The task is to find the pressure at which Si3Ge (C2/m) has a mean nearest-neighbour distance of 2.3394 Å, within 0.0020 Å. I use Tersoff in LAMMPS 22 Jul 2025 for the calculations. Keep in mind that the calculations cover just 0, 1, 2, 3 and 4 GPa. Values in between were not computed.

My first run, at 0 GPa, gives 2.3619 Å. The current result is too high. I use the fact that pressure usually brings the atoms closer together to choose the side, and run 1 GPa. The result is 2.3537 Å. Drawing a straight line through the last two results, I expect the target near 2.7 GPa. I run the closest available setting, 3 GPa, and get 2.3385 Å. The result lies within the tolerance, so I am done after three runs.